Among 11 crystals of space group P3m1, which one has a Debye temperature close to 355.0 K? We accept anything within 20.0 K. Each run is a PET-MAD-S 1.6 calculation in UPET 0.3.1.

We start from what earlier calculations give us. That is the volume per atom of every candidate, listed below.

```
candidate    volume per atom (Å³)
SiSn2Pb5                    37.14
Cd5HgTe4Se2                 33.15
Nb3Al2WC2                   14.19
Zn4SeS3                     20.36
In4Sb2AsP                   30.86
Cd3HgTe2SeS                 31.14
Zn2HgTe2Se                  28.82
ZrHf3Nb2N6                  11.48
In6AsP5                     26.15
Zr2MoCN2                    11.69
GaIn2Sb3                    33.02
```

Earlier results give us a hint for crystals of space group P3m1. Those with a larger volume per atom mostly have a lower Debye temperature. We let this guide the choice. Take In6AsP5 first. It gives 272.4 K. The value is below the target. Next comes a crystal with a smaller volume per atom: Zn4SeS3, at 20.36 Å³. Its result is 329.8 K. We fell short. So we pick Nb3Al2WC2, which has a smaller volume per atom of 14.19 Å³. The result is 544.6 K. Let me write down the range: 14.19 Å³ to 20.36 Å³. That is where the volume per atom of the crystal we want should fall, given the rule and the results so far. Next to it go the untried candidates. None of them fits inside the range. The search closes after three runs, with Zn4SeS3 nearest at 329.8 K.